## Picking out one of the crystals that contain arsenic by its volume per atom

We're looking among 16 crystals that contain arsenic for one with a volume per atom of 26.813 Å³, give or take 0.500 Å³. Each candidate is calculated with PBEsol in VASP, one after the other. The table gives the mean atomic mass for each candidate, which we have already.

```
candidate    structure  mean atomic mass (u)
LaFeAsO         P4/nmm                    71
La4As3           I-43d                   111
MgGa2SiAs4        Aem2                    61
TaNbMo2As8          Cm                    89
Al4GaAsP4          I-4                    38
Al3In2As3N2        R3m                    56
Ga3AsN2         P6_3mc                    52
Al2Ga2As3P          Cm                    56
TaNb2AsO10        P4mm                    43
BaAuAs        P6_3/mmc                   136
Ga2SbAs2P        I-4m2                    74
BaNi2As2O8         R-3                    41
In3TlAs4          P3m1                   106
Sr2Sc2As2C       P-6m2                    61
In4As3P             Pc                    89
TaNbAs2           Imm2                   106
```

For crystals that contain arsenic, the mean atomic mass and the volume per atom have mostly risen together in earlier results: a higher mean atomic mass, a larger volume per atom. That tells us where to look next.

Let's begin with Ga2SbAs2P. Its volume per atom is 24.774 Å³. The result is below the target, so we pick a crystal with a higher mean atomic mass, namely TaNbMo2As8 at 89 u, and get 17.154 Å³. The rule of thumb doesn't hold for TaNbMo2As8: the result got further from the target, so other things matter besides the mean atomic mass. We're under the target, so the next candidate should have a higher mean atomic mass. BaAuAs has 136 u, and it comes out at 26.514 Å³. That is within the tolerance, so this crystal is the one we were looking for, found after three runs.